### Picking a crystal by its refractive index from among crystals that contain nitrogen

Using LDA in VASP 6.6.1, I searched 11 crystals that contain nitrogen for a refractive index of 2.083, within 0.030, one calculation at a time. The geometries were relaxed beforehand, using r2SCAN. Here is the band gap of each candidate, as found in earlier calculations.

```
candidate          band gap (eV)
B2PN (R3m)                  0.31
MgZn2C3N6 (C2/m)            2.31
Mg3N2 (R-3c)                1.35
AgPN2 (I-42d)               1.93
Ag2AsPN4 (I-4)              1.27
Mg2ZnC3N6 (C2/m)            2.84
CdCN2 (R-3m)                2.20
CuBC4N4 (P-43m)             3.34
HfZnGa2N4 (I-42m)           2.20
Si3N4 (P6_3/m)              4.16
SiC2N4 (Pn-3m)              4.23
```

To pick the next candidate, I leaned on a pattern seen in earlier results for crystals that contain nitrogen: where the band gap is larger, the refractive index is mostly lower.

The first candidate is HfZnGa2N4, and its refractive index comes out as 2.537.

The value is too high, so the next candidate has a larger band gap: CuBC4N4, at 3.34 eV, giving 1.782.

Fitting a straight line to the last two results suggests a band gap of about 2.89 eV. The nearest remaining candidate, Mg2ZnC3N6 with 2.84 eV, gives 1.960.

By a straight line through the last two points, the target should lie at a band gap near 2.49 eV. I chose MgZn2C3N6 (2.31 eV) and got 2.092.

This is the crystal I was looking for, and the search ends after four runs.